## Ti2SeS3 (single layer): setting the band gap through the choice of strain along a shortest lattice vector under uniaxial stress

The aim was a band gap of 0.410 eV for Ti2SeS3 (single layer), to within 0.010 eV, by adjusting the strain along a shortest lattice vector under uniaxial stress. The calculations used LDA in GPAW. It should be said that the calculations are restricted to -1, 0, +1 and +2 %.

At 0 %, the calculation gives 0.244 eV.

Too low, but with only one run the direction is unknown. A run at -1 % gave 0.158 eV.

Drawing a straight line through the two most recent points puts the target near +1.9 %, so the next run is at +2 %, the closest setting available, and it yields 0.406 eV.

This meets the target within the tolerance. The search is complete after three runs.